The minimum direct gap of 8 crystals of space group P3m1 is calculated one candidate at a time, with TPSS in Quantum ESPRESSO, until one reaches 0.7 eV within 0.1 eV. The crystal structures had been relaxed with r2SCAN before these calculations.

The candidates and their known mean atomic mass are as follows.

```
candidate  mean atomic mass (u)
NaAgCl2                   50.44
CaZn2O3                   36.47
Al2BN3                    17.80
SiC                       20.05
YScAlN3                   33.81
Cd3HgS4                   83.26
NaAgF2                    42.21
NaAgBr2                   72.67
```

Among crystals of space group P3m1, those with a higher mean atomic mass have mostly had a smaller minimum direct gap in earlier results, and the search uses this.

Starting with Al2BN3 gives a minimum direct gap of 4.7 eV. The value lies above the target, so Cd3HgS4 is chosen for its higher mean atomic mass, 83.26 u. It yields 0.7 eV. This is within the tolerance, and the search stops at this crystal after two runs.